This section searches 10 crystals that contain zirconium for a density of 6.060 g/cm³, with a tolerance of 0.050 g/cm³. Each candidate is calculated in turn with SevenNet-0+D3(BJ) using SevenNet. The candidates and their known mean atomic mass are listed in the table below.

| candidate | mean atomic mass (u) |
|---|---|
| ZrNF (half-Heusler) | 41 |
| BaCaZrHfO6 (Pm) | 54 |
| ZrTiO4 (P2/c) | 34 |
| ZrHf3O8 (P-42m) | 63 |
| Sr4ZrTi3O12 (Im-3m) | 39 |
| Zr2SiGeO8 (Imm2) | 34 |
| Ba3ZrTi2O9 (P-3m1) | 50 |
| BaZrAl2O6 (R32) | 38 |
| ZrHfS4 (I4_1/a) | 66 |
| Sr2ZrSnO6 (I4/m) | 48 |

The choice of candidates is guided by earlier results for crystals that contain zirconium, in which a higher mean atomic mass mostly coincides with a higher density. The calculation for ZrNF, taken first, yields 5.872 g/cm³. To raise the value, the next candidate is Sr2ZrSnO6, with a higher mean atomic mass of 48 u. Its result is 5.785 g/cm³. With Sr2ZrSnO6, the result moved away from the target. The mean atomic mass is therefore not all that counts, and further candidates are needed. Because the result is too low, Ba3ZrTi2O9 is calculated next. Its mean atomic mass of 50 u is higher, and it yields 6.057 g/cm³. This is the crystal that was looked for, and the search ends.